Choosing the share of Zn replaced by Mg that gives Zn3HgSe2S2 (Amm2) a target volume per atom

The task in this exercise is to find the share of Zn replaced by Mg that brings the volume per atom of Zn3HgSe2S2 (Amm2) to 24.93 Å³, to within 0.10 Å³, using PBEsol as implemented in SIESTA. Calculations are available only at the following settings: 0, 33.3, 66.7, 83.3 and 100 %.

At 0 %, the first result is 22.69 Å³. Since the opening run sat at an end of the available settings and fell short of the target, the search can move in one direction only. The next candidate is 66.7 %, which yields 24.45 Å³.

Next, a straight line through the two latest points suggests about 85 %. The nearest available choice, 83.3 %, yields 24.90 Å³. Since this result is within the tolerance of the target, no further run is needed.